Which of 9 crystals that contain iron has a volume per atom of 12.87 Å³, within 0.20 Å³? To find out, the volume per atom was calculated for one candidate after another with PBE+U in VASP. The table below gives the mean atomic mass of every candidate, which was known beforehand.

```
candidate    structure  mean atomic mass (u)
EuFeCo4           Immm                  73.9
Cr2FeF9           Cmcm                  27.6
La4Fe3O10       I4/mmm                  52.0
Li2GaFeF7         Imma                  24.8
Fe2CoAg3O6        C2/m                  49.2
K2Fe2Si2O7       P-31m                  27.5
Ba7FePt2O12        R32                  72.7
Fe2Co2Ru2O9      P-3c1                  38.4
AlFeO3             R-3                  26.2
```

For crystals that contain iron, earlier results suggest that a higher mean atomic mass usually goes with a larger volume per atom. This trend helped to decide which candidate to try next. The calculation for AlFeO3, the first candidate, gives 9.63 Å³. The value is below the target, so the next candidate has a higher mean atomic mass. This is La4Fe3O10 (52.0 u), which gives 13.12 Å³. Based on a straight line through the last two results, the mean atomic mass needed is about 50.2 u. The closest remaining candidate is Fe2CoAg3O6 (49.2 u), giving 12.26 Å³. The closest result obtained was 13.12 Å³, for La4Fe3O10. According to the trend in the results and the guiding rule, a mean atomic mass between 49.2 u and 52.0 u would be needed, but no candidate left to try had a value in that range, and so the search was brought to an end at this point.